Biaxial strain in its plane required for a given minimum optical phonon frequency of SnS2 (single layer)

For SnS2 (single layer), the biaxial strain in its plane is varied until the minimum optical phonon frequency equals 183.65 cm⁻¹ within 0.80 cm⁻¹. Each run uses r2SCAN in VASP. For this search, runs are limited to 0, +1.5, +3 and +4.5 %.

Run 1 is made at 0 %. Result: 198.64 cm⁻¹.

Because the starting setting lies at the edge of the range and its result is too high, the remaining settings all lie on one side. Of these, +1.5 % is run next and yields 197.26 cm⁻¹.

The value approached the target but did not reach it. The next setting, +3 %, lies further on and gives 191.31 cm⁻¹.

A straight line through the two latest results gives about +4.9 %. The nearest setting that can be used is +4.5 %. It gives 183.58 cm⁻¹.

With this result inside the tolerance of the target, the search is complete.